We have 11 crystals of space group R32 that contain oxygen and want one whose band gap is 5.86 eV, give or take 0.10 eV. The band gap is calculated with GPAW at the HSE06@PBE level, one crystal at a time. Note for beginners: the structures were not relaxed with the same method. That step was done beforehand with PBE. The table below lists the mean atomic mass of each candidate, which is already known.

| candidate | mean atomic mass (u) |
|---|---|
| BaZrAl2O6 | 37.9 |
| KBe2BH2O3 | 13.1 |
| MgZrAl2O6 | 26.5 |
| InBiO3 | 74.4 |
| LuYAl2O6 | 41.4 |
| SrZrAl2O6 | 32.9 |
| Mg2SiCO6 | 18.5 |
| MgAl2SnO6 | 29.3 |
| NaLiTa2O6 | 48.8 |
| Al3InO6 | 29.2 |
| CaZrAl2O6 | 28.1 |

Earlier results for crystals of space group R32 that contain oxygen show that those with a higher mean atomic mass mostly have a smaller band gap. We use this to guide our choice. First, SrZrAl2O6: the calculation gives 5.41 eV. The result is below the target, so the next candidate should have a lower mean atomic mass. We choose CaZrAl2O6, with 28.1 u, and get 5.60 eV. Fitting a straight line to the last two results, we expect the target near a mean atomic mass of 21.5 u. We try Mg2SiCO6, the nearest remaining candidate at 18.5 u, and get 6.14 eV. The last two results define a straight line that reaches the target at a mean atomic mass of about 23.5 u. MgZrAl2O6, with 26.5 u, is the closest of the remaining crystals, and it gives 5.61 eV. Here the search finishes, and it has not turned up the crystal we wanted. Based on our results and on the rule used to choose candidates, a mean atomic mass between 18.5 u and 26.5 u would be expected, but none of the candidates still untried has one. Of everything we computed, MgZrAl2O6's value of 5.61 eV was the closest.